## Finding the share of Ba replaced by Li at which Ba (bcc) reaches a target maximum zone-centre vibration frequency

To find the share of Ba replaced by Li that brings the maximum zone-centre vibration frequency of Ba (bcc) to 150 cm⁻¹ (tolerance 10 cm⁻¹), we ran a series of PET-OMAD-S calculations in UPET. Within this study, runs can be made at 0, 25, 50, 75 and 100 % and at no other setting.

At 100 %, the initial calculation yields 320 cm⁻¹.

50 % was tried next, because the first run, made at the end of the range of settings, gave a value that was too high and left candidates on one side only. It gave 216 cm⁻¹.

The linear estimate from the last two runs is about 18 %. Choosing the nearest setting, 25 %, gives 156 cm⁻¹.

No further settings were tried, as this value falls within the tolerance. The search thus required three runs.